The task: find the biaxial strain in the (001) plane at which HfIr3 (Cu3Au type) has a mean nearest-neighbour distance of 2.790 Å, to within 0.001 Å. We compute with r2SCAN in the unnamed code. The set of possible settings consists of -1.2, 0, +1.2 and +2.4 % and nothing in between.

The first run, at −1.2 %, gives 2.754 Å. The current result is too low. We use the fact that stretching a crystal usually moves its atoms apart and choose 0 % as the next setting. This run gives 2.787 Å. The value approaches the target without reaching it, so we run at +1.2 %. The result is 2.788 Å. That moves toward the target but falls short, so the next run is at +2.4 %, which yields 2.790 Å. The result meets the target 2.790 Å within the tolerance, and we stop here after four runs.